## ZnSe (zinc blende): setting the volume per atom by changing the biaxial strain in the (001) plane

The target is a volume per atom of 22.86 Å³ for ZnSe (zinc blende), with a tolerance of 0.05 Å³. The biaxial strain in the (001) plane is varied, and each setting is calculated with PBEsol in VASP. Only the values -3, -1.5, 0, +1.5 and +3 % can be sampled in the calculations.

The starting point is 0 %. It gives 22.40 Å³.

The value so far is too low. We know that stretching a crystal usually gives it more volume. The next run therefore used +3 %. It gave 22.89 Å³.

The value is within the tolerance. No further runs are needed. The search took two runs.

Between the runs, an interpolation puts the exact value of 22.86 Å³ at about +2.82 %.